I tried to determine the pressure at which Cd4SiSnO8 (P2/m) reaches a minimum direct gap of 2.26 eV, allowing a deviation of 0.01 eV. All runs were done with HSE06@PBE in GPAW 26.7.0. All structures were taken from an earlier relaxation with r2SCAN. Only 0, 1.5, 3, 4.5 and 6 GPa could be used as settings in my runs.

My first run, at 6 GPa, gave 2.45 eV.

The starting setting was already at the limit of the range, and the value was too high, so only one direction was left to search. The run with 4.5 GPa gave 2.41 eV.

A straight line through the last two runs reaches the target at about -1.1 GPa. The nearest setting I could use was 0 GPa, and it gave 2.26 eV.

Because this result is within the tolerance of the target, I did not need any further runs.